Which of 10 crystals of space group Cm that contain arsenic has a formation energy of -0.1168 eV/atom, within 0.0100 eV/atom? The formation energy is calculated for one candidate at a time with PBEsol in the unnamed code.

The candidates are listed below together with their mean atomic mass, which does not need to be calculated.

```
candidate     mean atomic mass (u)
Ga6SbAs2P3                    65.2
AlGa2InSb3As                  90.2
In7Sb4As3                    108.3
Al6As5P                       47.3
Ga2In4As3P3                   76.4
In6As5P                       91.2
Ga6Sb4AsP                     84.3
Ga6As5P                       68.7
Ga5AsP4                       54.7
Ga2In2Sb3As                  101.2
```

Earlier results for crystals of space group Cm that contain arsenic show that those with a higher mean atomic mass mostly have a higher formation energy. The next candidate is chosen with this in mind. The first calculation is for Ga5AsP4. Its formation energy comes out as -0.3870 eV/atom. Because the value is too low, the search turns to Ga2In2Sb3As, which has a higher mean atomic mass (101.2 u). The calculation gives -0.1172 eV/atom. Ga2In2Sb3As meets the target with -0.1172 eV/atom, after two runs.